At which strain along [010] under uniaxial stress does the uniaxial stress of MgH2SeO5 (C2/c) reach -0.786 GPa, within 0.200 GPa? Calculations with PET-OMat-S in UPET answer this. Runs are possible only at -3, -1.5, +1.5 and +3 %.

The first run, at +3 %, gives 1.746 GPa.

So far the value is too high. It is known that more stretching needs more tensile stress. This points to -1.5 % as the next setting. The result is -0.854 GPa. This meets the target of -0.786 GPa. The search took two runs.